# Finding the pressure at which CdPbS2 (P3m1) reaches a given density

The task is to determine the pressure that brings the density of CdPbS2 (P3m1) to 5.36 g/cm³, allowing a deviation of 0.02 g/cm³. Each run is a PBE calculation in CP2K. Consider only 0, 1, 2, 3 and 4 GPa, since runs at any other setting are not possible here.

We begin at 4 GPa and obtain 5.60 g/cm³. The value so far is too high. Since pressure raises the density, the next setting is 3 GPa. It gives 5.49 g/cm³.

The line through the two most recent results meets the target at roughly 1.8 GPa. Rounded to an available setting, this is 2 GPa, giving 5.37 g/cm³. The value is accepted. In total, three runs were made.

The following table lists each run in turn, from first to last.

| pressure (GPa) | density (g/cm³) |
|---|---|
| 4 | 5.60 |
| 3 | 5.49 |
| 2 | 5.37 |